Which of the 13 crystals of space group C2/m reaches a minimum direct gap of 0.5 eV, within 0.1 eV, follows from calculations with PBEsol in VASP 6.6.1, run for one candidate at a time. The calculations use crystal structures relaxed beforehand with another method, PBE. For every candidate, the mean atomic mass is already known and appears in the table.

```json
[
  {"candidate": "Ga4GeS8", "mean atomic mass (u)": 46.77},
  {"candidate": "Na5I2Cl3", "mean atomic mass (u)": 47.51},
  {"candidate": "Sr2ZrSnO6", "mean atomic mass (u)": 48.12},
  {"candidate": "TlAu3S2", "mean atomic mass (u)": 143.23},
  {"candidate": "Sc2S3", "mean atomic mass (u)": 37.22},
  {"candidate": "HfTi3O8", "mean atomic mass (u)": 37.51},
  {"candidate": "Sc3AlN4", "mean atomic mass (u)": 27.23},
  {"candidate": "Tl2BiSbTe4", "mean atomic mass (u)": 156.24},
  {"candidate": "Na3HF2", "mean atomic mass (u)": 18.00},
  {"candidate": "MgZnO2", "mean atomic mass (u)": 30.42},
  {"candidate": "SiGe4", "mean atomic mass (u)": 63.72},
  {"candidate": "ZrTiO4", "mean atomic mass (u)": 33.85},
  {"candidate": "GeO2", "mean atomic mass (u)": 34.88}
]
```

The search relies on a trend from earlier results for crystals of space group C2/m: where the mean atomic mass is higher, the minimum direct gap is mostly smaller.

Sr2ZrSnO6 comes first and gives 3.8 eV.

The result exceeds the target. The search moves to a higher mean atomic mass and takes Tl2BiSbTe4 (156.24 u), which gives 0.2 eV.

By a linear estimate, the target corresponds to a mean atomic mass of about 147.23 u. Of the candidates left, TlAu3S2 with 143.23 u comes closest and returns 0.7 eV.

After three runs, the search stops with no crystal found. The results and the guiding rule give the wanted crystal a mean atomic mass between 143.23 u and 156.24 u, yet none of the untried candidates lies there. TlAu3S2 comes closest, with 0.7 eV.